We ask at which pressure the lattice parameter a of ReWS4 (P-6m2) reaches 3.163 Å within 0.003 Å, and answer this with rev-vdW-DF2 calculations in VASP 6.6.1. We compute this quantity only at 0, 1, 2, 3 and 4 GPa.

Starting at 0 GPa, we obtain a value of 3.181 Å. Because pressure usually shortens the lattice parameters and the present value is too high, we choose 1 GPa as the next setting. It gives 3.164 Å. With this value inside the tolerance around the target of 3.163 Å, the search concludes.